The aim is to identify the biaxial strain in the (001) plane for which SiPbO3 (cubic perovskite) exhibits an electronic permittivity of 6.075 within 0.005. The calculations employ PBEsol as implemented in the unnamed plane-wave code. Calculations could be carried out only at -4.5, -3, -1.5 and 0 %.

The first run, at 0 %, gives 6.043. A result that is too low at the outermost setting leaves only one direction open. The subsequent run therefore used -1.5 %, for which the value was 6.046. The direction was right but the step too small. A run at -3 %, further along, gives 6.076. The value thus meets the target of 6.075 within the stated tolerance, and the search ends here after three runs.